## Screening point defects in crystals that contain tungsten for one particular substitution energy

The task is to find, among 10 point defects in crystals that contain tungsten, one with a substitution energy of 5.27 eV, give or take 0.10 eV. Each candidate is calculated in turn with r2SCAN+rVV10 in the unnamed code. Previous work has computed the change in volume per atom for each candidate. The table collects these values.

| candidate | crystal structure | defect | change in volume (%) |
|---|---|---|---|
| WS2 | P6_3/mmc | Sn-doped, cell of 24 atoms | 3.309 |
| Ir3W | P6_3/mmc | Co-doped, cell of 24 atoms | -1.010 |
| W2SeS3 | P-3m1 | As-doped, cell of 36 atoms | -0.601 |
| W2TeSe3 | Imm2 | Ta-doped, cell of 24 atoms | 0.280 |
| WSi2 | P6_222 | Co-doped, cell of 27 atoms | -0.039 |
| WMoS4 | P-6m2 | I-doped, cell of 24 atoms | 3.109 |
| W2Mo2TeS7 | P3m1 | P-doped, cell of 36 atoms | -0.605 |
| WTe2 | P6_3/mmc | Ge-doped, cell of 24 atoms | -0.128 |
| ReW3SeS7 | P3m1 | Te-doped, cell of 36 atoms | 2.024 |
| WO3 | P4/nmm | Y-doped, cell of 32 atoms | 5.272 |

Past calculations on point defects in crystals that contain tungsten point to a trend. A larger change in volume per atom mostly comes with a higher substitution energy. This guides the choice of candidates.

We start with Co-doped WSi2. The calculation gives 0.44 eV. That is too low, so the next candidate should have a larger change in volume per atom. The choice is Sn-doped WS2, whose change in volume per atom is 3.309 %. It gives 5.34 eV. That makes this crystal the answer. It took two runs to find it.